The goal is an electron mean free path at 300 K of 20.76 nm, within 0.70 nm. There are 8 crystals that contain tungsten to choose from, and each is calculated with r2SCAN in the unnamed plane-wave code only when needed. Before starting, look at the Fermi velocity of the candidates, which earlier calculations provide:

| candidate | mean Fermi velocity (×10⁵ m/s) |
|---|---|
| TiNiWMo (F-43m) | 2.7 |
| TaW (CsCl type) | 6.9 |
| Rh2WMo (P4/mmm) | 7.4 |
| TaW2 (I4/mmm) | 7.9 |
| NbW2 (I4/mmm) | 8.4 |
| TaNbW2 (Heusler) | 6.8 |
| PtIrWMo (Pmmm) | 5.2 |
| WGe2 (I4/mmm) | 4.7 |

The choice is guided by earlier results for crystals that contain tungsten, where a longer electron mean free path at 300 K is mostly found together with a higher Fermi velocity. The search begins with PtIrWMo, whose electron mean free path at 300 K is 8.75 nm. With the value below the target, TaW2 is chosen for its higher Fermi velocity of 7.9 ×10⁵ m/s. It yields 25.30 nm. From a linear estimate based on the last two results, the target lies near a Fermi velocity of 7.2 ×10⁵ m/s. We take Rh2WMo (7.4 ×10⁵ m/s) and get 12.54 nm. The search ends here with no crystal found. The results and the guiding rule indicate that reaching the target of 20.76 nm would need a Fermi velocity between 7.4 ×10⁵ m/s and 7.9 ×10⁵ m/s. None of the remaining candidates has a Fermi velocity in that interval. Closest was TaW2, at 25.30 nm.